Finding a target mean nearest-neighbour distance among crystals of space group R-3 that contain oxygen

The task here is to find, among 8 crystals of space group R-3 that contain oxygen, a crystal whose mean nearest-neighbour distance is 2.11 Å within 0.01 Å. Each candidate is calculated in turn with revTPSS in VASP.

As a guide, the following table lists the known mean atomic mass of each candidate.

```json
[
  {"candidate": "Li2TaNbO6", "mean atomic mass (u)": 38.37},
  {"candidate": "Li2TaAsO6", "mean atomic mass (u)": 36.57},
  {"candidate": "LiBiO3", "mean atomic mass (u)": 52.78},
  {"candidate": "Ba2TaBiO6", "mean atomic mass (u)": 76.06},
  {"candidate": "LiNbO3", "mean atomic mass (u)": 29.57},
  {"candidate": "Li2TaVO6", "mean atomic mass (u)": 34.18},
  {"candidate": "LiTaO3", "mean atomic mass (u)": 47.18},
  {"candidate": "Li2TaSbO6", "mean atomic mass (u)": 41.26}
]
```

To guide the choice, we rely on earlier results for crystals of space group R-3 that contain oxygen: in these, a higher mean atomic mass is mostly found together with a larger mean nearest-neighbour distance.

Starting with LiTaO3, we obtain a mean nearest-neighbour distance of 1.96 Å. The result lies below the target, and we therefore turn to a crystal with a higher mean atomic mass: Ba2TaBiO6, whose mean atomic mass is 76.06 u. It gives 2.19 Å. Too high. Following the rule of thumb, we move to a lower mean atomic mass and calculate LiBiO3 (52.78 u), which gives 2.11 Å. This value lies within the tolerance of the target, so this crystal is the one we were looking for.